**Locating the biaxial strain in the (110) plane at which SiGeSn2O8 (I-4) attains a target band gap**

Calculations with HSE06@PBE (GPAW) are used to find the biaxial strain in the (110) plane that brings the band gap of SiGeSn2O8 (I-4) to 3.228 eV, within 0.010 eV. Input structures were relaxed with PBEsol in a separate step. Calculations are available only at the following settings: -0.8, 0, +0.8 and +1.6 %.

The first setting, 0 %, yields 3.389 eV. This is above the target. A second run at +0.8 % establishes the direction and gives 3.303 eV. From a straight line through the last two runs, the target lies at about +1.50 %. The run at +1.6 %, the closest available setting, gives 3.235 eV. The target of 3.228 eV is thus reached within tolerance after three runs.

The following table gives each run described above, in the order in which it was made.

| strain (%) | band gap (eV) |
|---|---|
| 0 | 3.389 |
| 0.8 | 3.303 |
| 1.6 | 3.235 |